For PdPtSe2S2 (single layer), the share of Se replaced by Te is changed until the lattice parameter b is 5.687 Å, within 0.006 Å. All runs are done with PBEsol in GPAW. Only the values 0, 25, 50, 75 and 100 % can be sampled in the calculations.

At 25 %, the first run gives 5.656 Å. The value is too low. A second run, at 75 %, is needed to see which way to go. It gives 5.713 Å. From a straight line through the last two points, the target lies at about 52 %. The run at 50 % gives 5.687 Å. The result is within the tolerance, so the search stops. In total we made three runs.